At which share of N replaced by P does the volume per atom of YAl3N4 (Cm) equal 22.927 Å³, within 0.500 Å³? MACE-MPA-0 calculations in MACE are used to answer this. Runs are available at 0, 25, 50, 75 and 100 % and at no intermediate or further settings.

Starting at 0 %, the calculated value is 12.549 Å³.

The first run used a setting at one end of the available range, and the result was too low. Only settings on one side are therefore left, and 25 % was run next. It gave 14.103 Å³.

The change was in the right direction but too small. Going further, to 50 %, gives 16.824 Å³.

The last step went in the right direction but not far enough, so the next run is at 75 %. It gives 19.824 Å³.

The last step did not go far enough, although the direction was correct. The run at 100 % gives 22.924 Å³.

Since this is close enough to 22.927 Å³, the search is complete.